Finding the shear strain between [001] and [100] that gives BN (Fmm2) a target mean nearest-neighbour distance

The aim of this search is to find the shear strain between [001] and [100] at which the mean nearest-neighbour distance of BN (Fmm2) reaches 1.430 Å, within 0.001 Å. Each run is an rVV10 calculation in Quantum ESPRESSO. Calculations are possible at 0, +2.25, +4.5 and +6.75 %. Settings in between these values are not covered.

The starting point is 0 %, and the result there is 1.454 Å. The first run used the setting at one end of the available range, and its result was too high. Only settings on one side of it remain, so the next run uses +2.25 %, which gives 1.446 Å.

From the last two runs, a linear estimate puts the target at about +6.8 %. The run is made at +6.75 %, the nearest available setting, and gives 1.430 Å. With this result inside the tolerance, the workflow stops, having used three runs in total.